Mean nearest-neighbour distance of SrSnO3 (Pnma) as a function of strain along [010] under uniaxial stress

To locate the strain along [010] under uniaxial stress that brings the mean nearest-neighbour distance of SrSnO3 (Pnma) to 2.1813 Å (tolerance 0.0006 Å), we carried out a series of MACE-MPA-0 calculations with MACE. Calculations are available only at the following settings: -1, 0, +1 and +2 %.

The search started at +1 % with a result of 2.1788 Å.

It is known that stretching a crystal usually moves its atoms apart. As the value so far was too low, the search moved to +2 %, where the result was 2.1812 Å.

This agrees with the target of 2.1813 Å within the tolerance, and the search ends after two runs.